# A search among crystals that contain lead for a wanted value of minimum direct gap

To find a minimum direct gap of 1.91 eV, within 0.06 eV, among 12 crystals that contain lead, I ran TPSS calculations in VASP for one candidate after another. Listed here is the formation energy of each candidate, as obtained in earlier calculations.

| candidate | formation energy (eV/atom) |
|---|---|
| Ca2TiPbO6 (P4/mmm) | -2.2858 |
| HfTiPb2O6 (Fm-3m) | -2.4938 |
| PbTiO3 (cubic perovskite) | -2.3746 |
| BaPbAsBr (Pmm2) | -0.8538 |
| Sr2TiPbO6 (P4/mmm) | -2.3984 |
| ScTaPb2O6 (Amm2) | -2.4193 |
| TiSn2Pb3O9 (Pm) | -1.8095 |
| HgPb4S5 (I-4m2) | -0.2756 |
| Pb3SeS2 (I4/mmm) | -0.5783 |
| CdPbS2 (R-3m) | -0.5514 |
| ScTaPb2O6 (Fm-3m) | -2.3980 |
| Si4GePbN8 (R3m) | -0.2975 |

The choice of the next candidate is guided by earlier results for crystals that contain lead, in which a higher formation energy mostly coincided with a smaller minimum direct gap.

The first candidate is ScTaPb2O6 (Fm-3m), with a calculated minimum direct gap of 2.59 eV. The value is too high. Moving to a higher formation energy, the next candidate was TiSn2Pb3O9, with -1.8095 eV/atom, and it gave 2.21 eV. That is too high, so the next candidate should have a higher formation energy: BaPbAsBr, at -0.8538 eV/atom. It gave 1.16 eV. I have to report that the search did not turn up the crystal. From the data collected so far, and following the selection rule, its formation energy ought to lie between -1.8095 eV/atom and -0.8538 eV/atom. No candidate that has not yet been tried sits in that window. For reference, the closest result was 2.21 eV for TiSn2Pb3O9.